# Matching a required volume per atom within a set of crystals of space group P2/m

Using rVV10 in the unnamed code, the volume per atom is calculated for one candidate after another, in order to find which of 12 crystals of space group P2/m reaches 27.181 Å³ within 0.700 Å³.

The candidates are listed below together with their known mean atomic mass.

```
candidate   mean atomic mass (u)
Zr2MoSnSe8                  85.7
ZrMoSe4                     83.8
TaMoTe4                    131.2
MnFeH4O4                    17.9
PtWSe2S2                   100.2
ZrMoTe4                    116.3
SnSeS                       76.6
ZrMoS4                      52.6
TiVTe4                     101.5
TaPtTe4                    147.7
Sb4Te4SeS                  110.8
TiW3O8                      60.6
```

The choice is guided by earlier results for crystals of space group P2/m: where the mean atomic mass is higher, the volume per atom is mostly larger as well.

Starting with MnFeH4O4, the calculated volume per atom is 8.769 Å³. To raise the result, the search moves to a higher mean atomic mass: Sb4Te4SeS, with 110.8 u, gives 31.577 Å³. The last two results, joined by a straight line, point to a mean atomic mass of about 92.9 u. The nearest candidate left is Zr2MoSnSe8 (85.7 u), which gives 25.838 Å³. As the value falls short of the target, the next candidate should have a higher mean atomic mass. This is PtWSe2S2, at 100.2 u, which gives 21.334 Å³. For PtWSe2S2, the result moved in the wrong direction, which shows that the mean atomic mass is not the sole guide. The search is continued. As the value falls short of the target, the next candidate should have a higher mean atomic mass. This is TiVTe4, at 101.5 u, which gives 27.241 Å³. This crystal therefore satisfies the condition, and the search ends after five runs.